Which number of layers puts the band gap of SiH (P-3m1) at 2.21 eV, allowing 0.01 eV either way? Runs with rev-vdW-DF2 in VASP provide the answer. Runs were possible at a fixed set of values, namely 1, 2, 3 and 5 layers.

The first run, at 3 layers, gives 2.07 eV.

So far the value is too low. To learn which way to move, we also run at 1 layer. That gives 2.21 eV.

That is within the tolerance, so the search ends here.